### Finding the thickness of a film with (100) faces that gives SiO2 (rutile) a wanted electron affinity

Question: at what thickness of a film with (100) faces is the electron affinity of SiO2 (rutile) equal to 3.514 eV, within 0.020 eV? Method: HSE06@PBE calculations with GPAW 26.7.0. The crystal structures were relaxed beforehand with another method, PBE. The choice is limited to 4.2, 8.5, 12.7 and 16.9 Å, the only settings at which runs can be made.

Start with 16.9 Å: the result is 3.399 eV.
The first result, taken at an end of the range, was too low. That leaves settings on one side only, so we go on with 8.5 Å, which yields 3.521 eV.
This is within the tolerance, so the search stops here.